A target work function among films with (010) faces that contain silicon

Search among 12 films with (010) faces that contain silicon for a work function of 4.576 eV, within 0.060 eV. Each candidate is calculated separately with PBEsol, using VASP 6.6.1. For each candidate, the mean nearest-neighbour distance is already available from previous calculations:

| candidate | crystal structure | film | mean nearest-neighbour distance (Å) |
|---|---|---|---|
| Pt2Si(010) | Pnma | 3.6 Å | 2.37 |
| CoNiSiGe(010) | P2_1/m | 9.8 Å | 2.25 |
| ZrWSi(010) | Ima2 | 9.4 Å | 2.56 |
| Ba2Si3Ge(010) | Imm2 | 9.4 Å | 2.66 |
| SiGeSn2(010) | Fmm2 | 5.3 Å | 2.61 |
| TiSiGe(010) | Fdd2 | 4.3 Å | 2.48 |
| Ti2SiGe(010) | C2/m | 3.6 Å | 2.63 |
| TiPdSi2(010) | P2_1/m | 7.0 Å | 2.41 |
| Ni2SiGe(010) | Pmn2_1 | 15.7 Å | 2.30 |
| PdPtSi2(010) | Pmn2_1 | 16.7 Å | 2.41 |
| TiSi(010) | Pnma | 7.2 Å | 2.44 |
| NiPtSi2(010) | – | 11 Å, Si at the surface | 2.33 |

In earlier results for films with (010) faces that contain silicon, the mean nearest-neighbour distance and the work function mostly move in opposite directions: a larger mean nearest-neighbour distance, a smaller work function. This trend guides the search among the candidates.

ZrWSi(010) is calculated first and gives 3.479 eV. Too low, so a smaller mean nearest-neighbour distance is chosen: Pt2Si(010), at 2.37 Å. Result: 5.231 eV. Linear estimate: mean nearest-neighbour distance about 2.44 Å. Nearest remaining candidate: TiSi(010), 2.44 Å. Result: 4.012 eV. Since the value is below the target, we move to a smaller mean nearest-neighbour distance and take TiPdSi2(010), whose mean nearest-neighbour distance is 2.41 Å. The result is 4.544 eV. This is the crystal that was looked for. The search took four runs.